**Shear strain between [11-20] and [1-100] needed for a chosen mean nearest-neighbour distance in RbYO2 (R-3m)**

At what shear strain between [11-20] and [1-100] does the mean nearest-neighbour distance of RbYO2 (R-3m) reach 2.4397 Å, within 0.0010 Å? Calculations with PBEsol in VASP were used to find out. Bear in mind that we can only look at 0, +1.12, +2.25 and +3.38 %, since those are the settings for which runs can be done here.

The search begins at 0 %, which gives 2.4470 Å.

The first run sat at one end of the available settings and its value came out too high. That leaves only the settings on one side, so the next run uses +1.12 %, which gives 2.4395 Å.

This is within the tolerance of the target, so the search stops here after two runs.